Search among crystals of space group Imm2 that contain oxygen for a crystal with a specified Debye temperature

Among 11 crystals of space group Imm2 that contain oxygen, the aim was to find one with a Debye temperature of 379.9 K within 8.0 K. The Debye temperature was calculated for one candidate at a time with rigid-ion Morse in LAMMPS.

The search was guided by the known mean atomic mass of each candidate, given in the table below.

| candidate | mean atomic mass (u) |
|---|---|
| MgSc2ZnAl2O8 | 25.83 |
| SiGe2SnO8 | 35.00 |
| Si3Ge2O10 | 25.97 |
| MgZn6O7 | 37.76 |
| Mg2Zn2SiSnO8 | 32.44 |
| Si3Sn2O10 | 32.11 |
| MnZn2O3 | 38.95 |
| MgCo2O3 | 31.69 |
| Zn2NiO3 | 39.57 |
| Mg3Zn4O7 | 31.89 |
| Mg2Zn3O5 | 32.47 |

Candidates were selected using the trend found earlier for crystals of space group Imm2 that contain oxygen: a higher mean atomic mass mostly came with a lower Debye temperature.

For SiGe2SnO8, the first crystal calculated, the result was 559.0 K. As the last result was too high, the search moved to a higher mean atomic mass and took Zn2NiO3 (39.57 u), giving 378.6 K. This value agreed with the target of 379.9 K within the tolerance, and the crystal was taken as the one sought.